Using r2SCAN+D3(BJ)-ATM in the unnamed code, we calculate the elastic constant C44 of 9 crystals of three elements one after another until one reaches 33.4 GPa within 6.0 GPa. For each candidate, the formation energy is known from earlier calculations and appears in the table below.

| candidate | formation energy (eV/atom) |
|---|---|
| Mg2SnO4 (spinel) | -2.5151 |
| GeSeS (P3m1) | -0.2371 |
| SnSeS (P3m1) | -0.4997 |
| In2SeS (P3m1) | -0.7045 |
| ZrSiO4 (P-42_1m) | -3.1413 |
| ScInO3 (R3c) | -2.8485 |
| Al2PN (R3m) | -0.8109 |
| SiGeO4 (P-42_1m) | -2.3740 |
| Sc4InN5 (I4/m) | -1.7795 |

For crystals of three elements, earlier results link a higher formation energy to a lower elastic constant C44 in most cases, which directs the search.

The first candidate, Mg2SnO4, gives 106.3 GPa.

This is too high, so we turn to a crystal with a higher formation energy: In2SeS, with -0.7045 eV/atom, gives 9.0 GPa.

The straight line through the last two results meets the target at a formation energy of about -1.1585 eV/atom, so Al2PN, with -0.8109 eV/atom, comes next. It gives 57.6 GPa.

Search terminated without result. From the results so far and the search rule, the sought crystal should have a formation energy between -0.8109 eV/atom and -0.7045 eV/atom. None of the untried candidates falls in this interval. Closest value obtained: 57.6 GPa, for Al2PN.